The lattice parameter b of Mn2CoIr (C2/m) depends on the pressure. The setting at which it reaches 2.5484 Å, within 0.0008 Å, is located here by calculations with PBEsol in VASP 6.6.1. Calculations can be performed only at the following settings: 0, 2.5, 5 and 7.5 GPa.

The first run, at 0 GPa, gives 2.5598 Å. The next run uses 2.5 GPa and gives 2.5545 Å. This setting was chosen because the value so far was too high, and pressure usually shortens the lattice parameters.

A linear estimate from the last two results places the target near 5.4 GPa. The run is therefore made at 5 GPa, the closest setting available, and yields 2.5486 Å. This value lies within the tolerance, so no further runs are needed.